The volume per atom of Si4GeSnN8 (Pm) should come to 11.97 Å³ (tolerance 0.01 Å³). The strain along [001] under uniaxial stress is varied, and each setting is calculated with SevenNet-0 in SevenNet. Runs can be done only at -3, -1.5, 0, +1.5 and +3 %.

Starting at 0 %, the calculation gives 11.89 Å³.

Current value too low. As stretching a crystal usually gives it more volume, +1.5 % is the setting to try now. It gives 11.96 Å³. Close enough to 11.97 Å³. Stopped after two runs.